### Screening crystals that contain titanium for a target maximum zone-centre phonon frequency without LO shift

The question here is which of 10 crystals that contain titanium has a maximum zone-centre phonon frequency without LO shift of 762.13 cm⁻¹, within 20.00 cm⁻¹, where the maximum zone-centre phonon frequency without LO shift is calculated with MACE-MPA-0 in MACE one candidate at a time. Below is the mean nearest-neighbour distance of every candidate as obtained in earlier calculations.

| candidate | structure | mean nearest-neighbour distance (Å) |
|---|---|---|
| Hf2TiNbS8 | Cmm2 | 2.428 |
| Y2TiO5 | Cmcm | 2.045 |
| CaTi3O6 | P4/mmm | 2.095 |
| TiNbSi4 | I4/mmm | 2.580 |
| TiHgCO | P3m1 | 1.954 |
| LaTiAl2O6 | Imm2 | 1.963 |
| Ti3Nb3C2N4 | P3m1 | 2.151 |
| TiTaNb5N7 | Cm | 2.151 |
| TiTaNb2Co8 | R3m | 2.505 |
| HfTi2MoSi4 | Pmm2 | 2.563 |

Since earlier results for crystals that contain titanium show that those with a larger mean nearest-neighbour distance mostly have a lower maximum zone-centre phonon frequency without LO shift, we let the mean nearest-neighbour distance guide which candidate comes next.

For Y2TiO5, the first candidate, the calculation yields 720.57 cm⁻¹.

Below target. A candidate with a smaller mean nearest-neighbour distance is taken: LaTiAl2O6, mean nearest-neighbour distance = 1.963 Å, giving 758.04 cm⁻¹.

This is the crystal we were looking for, so the search ends here, after two runs.